### A screen of crystals that contain cadmium for a target transverse speed of sound

This entry searches 10 crystals that contain cadmium for a transverse speed of sound of 1.63 km/s. A deviation of 0.03 km/s is accepted. Each candidate is calculated in turn with LDA in Quantum ESPRESSO 7.5. The candidates and their known mean atomic masses are listed below.

| candidate | structure | mean atomic mass (u) |
|---|---|---|
| MgCd2Te2Se | P3m1 | 97.2 |
| Be3CdSe3S | R3m | 51.1 |
| BaCd3F8 | Pm-3m | 52.2 |
| Ba3CdF8 | Pm-3m | 56.4 |
| CdO | rock salt | 64.2 |
| CdS | wurtzite | 72.2 |
| Cd3Pd2 | P-3m1 | 110.0 |
| CdSe | zinc blende | 95.7 |
| Ba3CdO4 | Pm-3m | 73.5 |
| BeCd2Te2Se | P3m1 | 94.7 |

The choice of candidate follows a rule for crystals that contain cadmium. In earlier results, a higher mean atomic mass mostly came with a lower transverse speed of sound.

The first candidate is BaCd3F8. Its transverse speed of sound comes out as 2.04 km/s.

The target is lower. Hence Ba3CdO4 is tried, whose mean atomic mass is higher at 73.5 u. Its value is 2.45 km/s.

The step to Ba3CdO4 went the wrong way. The rule of thumb does not always hold. The mean atomic mass is one factor among others. To bring the value down, the next candidate has a higher mean atomic mass. This is Cd3Pd2 at 110.0 u, giving 1.64 km/s.

This crystal is the one that was looked for.